This entry seeks the biaxial strain in the (0001) plane at which Al3Co2Ni2 (R-3m) has a volume per atom of 12.257 Å³. A deviation of 0.050 Å³ is accepted. The runs use PET-OMat-S in UPET 0.3.1. Each run must use one of the settings -1.2, 0, +1.2 and +2.4 %.

The search starts at 0 %. The value there is 12.388 Å³. It is known that stretching a crystal usually gives it more volume. The value reached so far is too high. The next run therefore uses -1.2 %. Its result is 12.162 Å³. Between -1.2 % and 0 % there is no further setting. Their results enclose the target of 12.257 Å³. Each misses the tolerance. The best available result is 12.162 Å³, from -1.2 %. Interpolating linearly gives about -0.7 % for the target.